Search among crystals of space group Imm2 that contain arsenic for a target estimated Vickers hardness

Which of 11 crystals of space group Imm2 that contain arsenic has an estimated Vickers hardness of 3.4 GPa within 0.1 GPa? Candidates are calculated one after the other with PBEsol in VASP.

Values of bulk modulus for each candidate, from earlier calculations, are listed below.

```json
[
  {"candidate": "In3As2P", "bulk modulus (GPa)": 59},
  {"candidate": "In3Sb2As", "bulk modulus (GPa)": 46},
  {"candidate": "Al2BAsP2", "bulk modulus (GPa)": 98},
  {"candidate": "In2BSbAs2", "bulk modulus (GPa)": 64},
  {"candidate": "Al2GaSb2As", "bulk modulus (GPa)": 58},
  {"candidate": "Ga3SbAs2", "bulk modulus (GPa)": 61},
  {"candidate": "Al2InAs3", "bulk modulus (GPa)": 67},
  {"candidate": "Al2Ga2InAs5", "bulk modulus (GPa)": 67},
  {"candidate": "Ga2InAs2P", "bulk modulus (GPa)": 69},
  {"candidate": "AlIn2AsN2", "bulk modulus (GPa)": 109},
  {"candidate": "Al3SbAs2", "bulk modulus (GPa)": 65}
]
```

Earlier results show that estimated Vickers hardnesses of crystals of space group Imm2 that contain arsenic mostly rise with their bulk moduli. The choice of candidates follows this.

Ga2InAs2P is calculated first and gives 5.9 GPa. Too high. Moving to a lower bulk modulus, the next run is In3Sb2As (bulk modulus 46 GPa), with a result of 3.4 GPa. This meets the target of 3.4 GPa, so the search ends with this crystal after two runs.